Searching crystals that contain scandium for a target shear modulus

Among 10 crystals that contain scandium, which one has a shear modulus of 106 GPa, to within 4 GPa? Each candidate is calculated in turn with PET-OMat-S, using UPET 0.3.1. Earlier calculations have already provided the formation energy for all the candidates, which are listed here.

```
candidate	structure	formation energy (eV/atom)
ScFe3B2	P6/mmm	-0.43
Y2Sc4GaN7	R3m	-1.59
YScAl2N4	R3m	-1.39
YSc2AlN4	Cm	-1.61
CsLuScAsC	P4_2mc	-0.42
MgSc4ZnSe8	F-43m	-1.49
Sc6Cr2CN	Fm-3m	-0.33
ScVHg	I4mm	0.11
LuScC3N6	Cm	-0.82
ScAl	CsCl type	-0.45
```

For crystals that contain scandium, previous calculations suggest that as the formation energy rises, the shear modulus tends to fall. We choose the next candidate on that basis.

The search begins with MgSc4ZnSe8, for which the result is 22 GPa.

This is too low, so the next candidate should have a lower formation energy: YSc2AlN4, with -1.61 eV/atom. It gives 113 GPa.

From a straight line through the two most recent results, we need a formation energy of about -1.60 eV/atom. Y2Sc4GaN7, with -1.59 eV/atom, is the closest of the remaining candidates and gives 96 GPa.

After three runs, the search stops without a match. Judging by the results so far and the rule that guided the search, the crystal we want should have a formation energy between -1.61 eV/atom and -1.59 eV/atom, but none of the untried candidates falls in that range. The closest result was that of YSc2AlN4, at 113 GPa.